We are looking for a crystal among 11 point defects in crystals that contain tin with a change in volume per atom of -2.18 %, give or take 0.20 %. Each candidate is calculated in turn with GFN1-xTB in tblite.

The table below lists the distance to the site's neighbours for each candidate, as found in earlier calculations.

| candidate | crystal structure | defect | mean distance to neighbours (Å) |
|---|---|---|---|
| Si4Ge7Sn3 | R3m | 4.76% C | 2.14 |
| Si5GeSn2 | Cmm2 | Ga-doped, cell of 32 atoms | 2.62 |
| Si2Ge3Sn | I-4m2 | 6.67% C | 2.04 |
| Si6Ge5Sn | Cm | Bi-doped, cell of 24 atoms | 2.69 |
| Si2Sn | Cm | Sb-doped, cell of 36 atoms | 2.68 |
| SiGe2Sn | R3m | 14.3% Bi | 2.68 |
| Si3Ge2Sn | P3m1 | As-doped, cell of 24 atoms | 2.54 |
| Ge11Sn | P3m1 | B-doped, cell of 48 atoms | 2.26 |
| Si7SnC8 | Cm | 7.14% Bi | 2.18 |
| Si4GeSn3 | P3m1 | 8.33% In | 2.63 |
| Ge5Sn3 | P3m1 | 5.56% In | 2.68 |

In earlier results for point defects in crystals that contain tin, the crystals with a larger change in volume per atom were mostly the ones with a larger distance to the site's neighbours, so we use the distance to the site's neighbours to guide the search. We start with Bi-doped Si6Ge5Sn, which gives 1.96 %. That is too high. The next candidate, B-doped Ge11Sn, has a smaller distance to the site's neighbours (2.26 Å) and gives -2.09 %. So this crystal matches within the tolerance, and the search stops here.